Searching among crystals of three elements for a given elastic constant C44

Here the question is which crystal among 15 crystals of three elements reaches an elastic constant C44 of 40.7 GPa, within 4.0 GPa. We calculate the elastic constant C44 candidate by candidate with PET-OMat-S in UPET.

The table below lists the mean nearest-neighbour distance of every candidate, taken from earlier calculations.

| candidate | structure | mean nearest-neighbour distance (Å) |
|---|---|---|
| Na4PdPt | R-3m | 2.954 |
| MnFe2Co | P4/mmm | 2.448 |
| Co3RuSi8 | Pm-3m | 2.351 |
| Al3As2P | I-4m2 | 2.439 |
| Ni3PtGe4 | R3 | 2.515 |
| Al3Ni2Cu3 | P4mm | 2.489 |
| MnCo2Ni2 | R-3m | 2.480 |
| RuMoSi | P-62m | 2.456 |
| Fe3Ni2Pt | P3m1 | 2.457 |
| NiSnTe2 | R-3m | 2.793 |
| Fe2Co2Pt3 | I4mm | 2.565 |
| HgAsSe2 | R-3m | 2.826 |
| ReWO6 | P4/mmm | 1.906 |
| Al4CoCu3 | P3m1 | 2.568 |
| Ca3AsBr3 | Pm-3m | 2.982 |

We can guide the search with a trend seen in earlier results for crystals of three elements: where the mean nearest-neighbour distance is larger, the elastic constant C44 is mostly lower.

The calculation for Al4CoCu3, our first candidate, yields 33.9 GPa. Too low. A crystal with a smaller mean nearest-neighbour distance should bring us closer, so we try Ni3PtGe4 with 2.515 Å, which gives 21.3 GPa. The rule of thumb fails for Ni3PtGe4, whose result lies further from the target than before. The mean nearest-neighbour distance alone does not settle the matter, and we carry on. Since we are below the target, the next candidate should have a smaller mean nearest-neighbour distance. We choose Co3RuSi8, whose mean nearest-neighbour distance is 2.351 Å, and get 83.9 GPa. A straight line through the last two results puts the target at a mean nearest-neighbour distance of about 2.464 Å. Of the candidates left, Fe3Ni2Pt is closest, at 2.457 Å. It gives 38.8 GPa. This matches the target of 40.7 GPa, so the search stops after four runs.